This search covers 16 crystals that contain niobium. The target shear modulus is 182.68 GPa, with a tolerance of 5.00 GPa. One candidate at a time is calculated with PET-MAD-S 1.6, using UPET. The following table lists the mean nearest-neighbour distance of the candidates. Each value is taken from earlier calculations.

| candidate | structure | mean nearest-neighbour distance (Å) |
|---|---|---|
| NbAl3 | I4/mmm | 2.7137 |
| TaNbSb2 | Imm2 | 2.7972 |
| Ti3NbSi4 | Pmmm | 2.5928 |
| Zr2NbCN2 | Imm2 | 2.2543 |
| Nb2Mo2Si7Ge | P4mm | 2.6000 |
| HfNb5N6 | R32 | 2.2103 |
| TiNbAlC | R3m | 2.3160 |
| TaNb2C3 | P-6m2 | 2.1279 |
| Ta4Nb4As3P5 | Pm | 2.5425 |
| NbMo5 | Cmmm | 2.7237 |
| TaNbN2 | P-3m1 | 2.2027 |
| Zr2TiNbN4 | Cmmm | 2.2103 |
| TiNbAl5W | P4/mmm | 2.7548 |
| TaNbAsN | Cm | 2.3484 |
| Nb4As3P | C2 | 2.5836 |
| TaNb3C4 | Cmmm | 2.2339 |

Among crystals that contain niobium, a larger mean nearest-neighbour distance mostly goes with a lower shear modulus. Earlier results show this. We use it to choose the next candidate.

We start with NbMo5. The calculation gives 89.62 GPa. The value lies below the target. So the next candidate should have a smaller mean nearest-neighbour distance. We take TaNbN2, whose mean nearest-neighbour distance is 2.2027 Å. The result is 183.95 GPa. The value meets the target of 182.68 GPa. The search ends with this crystal.